### Setting the mean nearest-neighbour distance of Hf3Nb3CrN7 (Cm) through the biaxial strain in the (010) plane

At which biaxial strain in the (010) plane does the mean nearest-neighbour distance of Hf3Nb3CrN7 (Cm) reach 2.1158 Å, within 0.0010 Å? We answer this with LDA calculations in VASP 6.6.1. The available settings are -1.5, -0.75, 0, +0.75 and +1.5 %. No other settings can be run.

First run: 0 %, giving 2.1110 Å.

So far the value is too low. We know that stretching a crystal usually moves its atoms apart. The search therefore moves to +1.5 % and obtains 2.1207 Å.

From a straight line through the last two points, the target lies at about +0.74 %. The run at +0.75 % gives 2.1164 Å.

This is within the tolerance, so the search ends.